From 11 crystals of four elements, a crystal with a band gap of 6.3 eV, within 0.2 eV, was sought. Each candidate was calculated individually with HSE06 in VASP. Before the properties were calculated, each structure had been relaxed at the r2SCAN level. The following table gives the mean atomic mass of each candidate, which was available beforehand.

```
candidate,structure,mean atomic mass (u)
LiHf2FeO6,Amm2,52
TiSnPb2O6,Pmm2,68
Cd2Sn2AsP3,C2,79
Y6ScInN8,P2/m,50
FeSbO2F2,C2/c,41
ZnPbSbAs,I2_12_12_1,117
LuAlSi2O7,C2/c,34
TaNb2Al7Cu2,Cm,57
Zn2SnTe2Se,P-3m1,97
Sc4ZnCdO8,F-43m,35
LaYAl2O6,Imm2,38
```

Earlier results for crystals of four elements had shown a tendency for those with a higher mean atomic mass to have a smaller band gap, and the search made use of this.

1. Starting with ZnPbSbAs, we obtained 0.0 eV.
2. The result was too low, so a crystal with a lower mean atomic mass was chosen next: FeSbO2F2, with a mean atomic mass of 41 u. It gave 2.3 eV.
3. Since the value fell short of the target, the next candidate had a lower mean atomic mass. This was LuAlSi2O7 (34 u), which gave 6.2 eV.

This crystal was therefore the one sought, and the search ended.